Our question is which of 14 crystals that contain aluminium has a formation energy equal to -0.144 eV/atom, within a tolerance of 0.020 eV/atom. We answer it by calculating one candidate at a time, with PET-OMat-S in UPET 0.3.1.

The following table gives the mean nearest-neighbour distance for every candidate. These values were obtained in earlier calculations.

\begin{tabular}{lr}
\hline
candidate & mean nearest-neighbour distance (Å) \\
\hline
Al2InB2N5 (R3m) & 1.72 \\
YAl2BN4 (Pm) & 1.72 \\
AlGaIn2Sb4 (Fmm2) & 2.74 \\
Mn4AlInC2 (P-6m2) & 2.16 \\
Al2Co4SiGe3 (Cm) & 2.36 \\
Al2Ga2BiAs3 (Fmm2) & 2.52 \\
TiAlRu6 (Pmm2) & 2.63 \\
Al3NiCuRu (P3m1) & 2.53 \\
Al3AgSn (Cm) & 2.84 \\
LiAlAgAu (F-43m) & 2.76 \\
Hf3V3Al6C10 (P-3m1) & 2.08 \\
Al3GaIn2N6 (P3m1) & 1.95 \\
AlGa5P6 (P31m) & 2.38 \\
Zn2AlCo3 (I4/mmm) & 2.48 \\
\hline
\end{tabular}

To choose among the candidates, we can draw on earlier results for crystals that contain aluminium. In these, crystals with a larger mean nearest-neighbour distance mostly have a higher formation energy.

A first calculation is made for Al2InB2N5. The result is -0.587 eV/atom. The result falls short of the target. Following the rule of thumb, we move to a larger mean nearest-neighbour distance and calculate Al2Co4SiGe3, whose mean nearest-neighbour distance is 2.36 Å. The result is -0.350 eV/atom. Since the value is too low, the next candidate should have a larger mean nearest-neighbour distance. We take TiAlRu6 (2.63 Å) and find -0.161 eV/atom. The result for TiAlRu6, -0.161 eV/atom, is close enough to the target of -0.144 eV/atom. In total, three runs were needed.